At which strain along [110] under uniaxial stress does Rb3Bi (Fm-3m) attain a volume per atom of 45.472 Å³ within 0.030 Å³? I address this question with r2SCAN in VASP. I could only run calculations at -1.6, -0.8, 0, +0.8 and +1.6 %, so the answer is restricted to these settings.

I begin at +1.6 %, where I find 45.928 Å³.
At this point my result was too high. It is known that stretching a crystal usually gives it more volume, so the next setting I chose was 0 %, and it yielded 45.621 Å³.
A linear estimate from the last two points gives about -0.78 %. I therefore run at -0.8 %, the nearest available setting, and get 45.471 Å³.
The result agrees with 45.472 Å³ within the tolerance, which concluded the search. In total I made three runs.